This memo records a search for the strain along [110] under uniaxial stress at which LaFeSi (P4/nmm) reaches a maximum zone-centre phonon frequency without LO shift of 388.48 cm⁻¹, give or take 0.60 cm⁻¹. All runs use PBEsol in the unnamed plane-wave code. I can run the calculation at -1, -0.5, 0, +0.5 and +1 % and at no other setting.

Starting point: −0.5 %, with a result of 393.36 cm⁻¹. That is too high, and one run does not tell me which direction to go, so I tried +0.5 % next. It gives 386.75 cm⁻¹.

The results at −0.5 % and +0.5 % lie on either side of the target, so the next setting is 0 %. It yields 389.66 cm⁻¹. The search ends without a match. Between the neighbouring settings 0 % and +0.5 % the result crosses 388.48 cm⁻¹, but neither run is within tolerance. I record 0 % as the closest, with 389.66 cm⁻¹, and estimate by straight-line interpolation that 388.48 cm⁻¹ would be reached at about +0.20 %.